At what pressure does ZrTiSi4 (Amm2) get a lattice parameter a of 3.585 Å, within 0.003 Å? Calculations with PBEsol in VASP answer that. Keep in mind that calculations could only be done for 0, 4, 8 and 12 GPa.

Starting at 0 GPa, the result is 3.608 Å. Given that pressure usually shortens the lattice parameters and that the result is too high, 8 GPa is next. That run returned 3.562 Å. From a linear estimate through the last two runs, the target should be near 4.0 GPa. The closest available setting, 4 GPa, gives 3.584 Å. With that, the target is met within tolerance and no further runs are needed.